## Finding the biaxial strain in the (001) plane that gives SrSnO3 (Imma) its wanted static permittivity

At which biaxial strain in the (001) plane does the static permittivity of SrSnO3 (Imma) reach 17.58, within 0.20? Calculations with PBEsol in VASP 6.6.1 answer this. The available runs use -4.5, -3, -1.5 and 0 %, and nothing lies in between.

At 0 %, the first calculation yields 19.07. The search starts at the end of the available range, but the value there is too high. As a result, every remaining candidate lies on one side, and -1.5 % comes next. It yields 17.54.

The result falls within the tolerance, which completes the search. If we interpolate between the runs, we expect exactly 17.58 at about -1.46 %.